So for Hf3Si2 (P4/mbm), we're looking for the share of Hf replaced by Nb where the lattice parameter c comes out at 3.6521 Å, within 0.0010 Å. The runs are r2SCAN, done in the unnamed code. Runs are possible at 0, 2.78, 4.17 and 8.33 %. That's the full list.

First run: 2.78 %. Result: 3.6497 Å. That's too low. One run doesn't tell us which way to go. So we try 8.33 % next. It gives 3.6304 Å. The value went the wrong way. So we switch sides and run 0 %. That comes out at 3.6553 Å. Between 0 % and 2.78 % there is nothing else to try. The target 3.6521 Å lies between them, yet both results miss the tolerance. We report 2.78 %, with 3.6497 Å, as the closest. A straight line between the two suggests 1.6 %.